Among 14 crystals of space group R-3c, I want the one whose band gap comes to 1.192 eV within 0.200 eV. The band gap is calculated with r2SCAN in GPAW, candidate by candidate. The structures were relaxed beforehand with PBEsol, not with the method used here.

The mean atomic mass is already known for every candidate:

```json
[
  {"candidate": "Ga2Se3", "mean atomic mass (u)": 75.27},
  {"candidate": "YGaO3", "mean atomic mass (u)": 41.33},
  {"candidate": "YAlS3", "mean atomic mass (u)": 42.41},
  {"candidate": "WF3", "mean atomic mass (u)": 60.21},
  {"candidate": "MgGeO3", "mean atomic mass (u)": 28.99},
  {"candidate": "YAlO3", "mean atomic mass (u)": 32.78},
  {"candidate": "MgSiO3", "mean atomic mass (u)": 20.08},
  {"candidate": "Al2O3", "mean atomic mass (u)": 20.39},
  {"candidate": "CaCO3", "mean atomic mass (u)": 20.02},
  {"candidate": "ScBO3", "mean atomic mass (u)": 20.75},
  {"candidate": "LaFeO3", "mean atomic mass (u)": 48.55},
  {"candidate": "YAlSe3", "mean atomic mass (u)": 70.56},
  {"candidate": "LuBO3", "mean atomic mass (u)": 46.76},
  {"candidate": "V2O3", "mean atomic mass (u)": 29.98}
]
```

Among crystals of space group R-3c, a higher mean atomic mass has mostly gone with a smaller band gap in earlier results, so I let the mean atomic mass guide my choice.

I start with Ga2Se3: 0.000 eV. Below target, so I go to YAlSe3, with a lower mean atomic mass of 70.56 u, and get 1.076 eV. That is the one. I stop here.